## Finding the biaxial strain in the (0001) plane that gives BeTe (wurtzite) its wanted density

We ask at which biaxial strain in the (0001) plane the density of BeTe (wurtzite) reaches 5.06 g/cm³, within 0.01 g/cm³, and answer this with calculations using PBE in Quantum ESPRESSO. Runs are available at -1.5, -0.75, 0, +0.75 and +1.5 % and at no other settings.

The first run, at 0 %, gives 4.99 g/cm³. The current result is too low, and stretching a crystal usually lowers its density. The next run therefore uses -1.5 % and yields 5.12 g/cm³. A straight line through the last two runs reaches the target at about -0.81 %. The nearest available setting is -0.75 %, and it gives 5.06 g/cm³. This value, 5.06 g/cm³ at -0.75 %, meets the target, and the search stops.